For MoSe2 (P6_3/mmc), which biaxial strain in the (0001) plane gives a band gap of 1.231 eV, to within 0.004 eV? Calculations with GLLB-SC, run in GPAW, will tell us. The crystal structures had been relaxed with PBE+D3(BJ) before these calculations were carried out. Calculations can only be run at the following settings: -3, -1.5, 0, +1.5 and +3 %.

Starting at −3 %, we obtain 1.242 eV.

At the extreme setting the value is too high. With no setting further out to try, the search has to continue on the opposite side, and 0 % is the next candidate. Its result is 1.173 eV.

The target lies between the results at −3 % and 0 %, so the next run is at −1.5 %, between the two. It gives 1.231 eV.

This is within the tolerance, so the search stops here.